# Control of the pressure to set the volume per atom of CoCu2Ag (P4/mmm)

We determine the pressure at which the volume per atom of CoCu2Ag (P4/mmm) reaches 12.99 Å³ within 0.05 Å³, using EAM calculations in LAMMPS. Calculations are available only at the following settings: 0, 2.5, 5 and 7.5 GPa.

At 0 GPa, the initial calculation yields 13.39 Å³. The current value is too high. Since pressure lowers the volume per atom, the next run uses 5 GPa and gives 12.86 Å³. The target lies between the results at 0 GPa and 5 GPa. The intermediate setting 2.5 GPa gives 13.11 Å³. The search terminates with no qualifying setting. Between the neighbouring settings 2.5 GPa and 5 GPa the result crosses the target of 12.99 Å³, but both values miss it by more than the tolerance. 2.5 GPa comes closest with 13.11 Å³, and linear interpolation locates the target at roughly 3.7 GPa.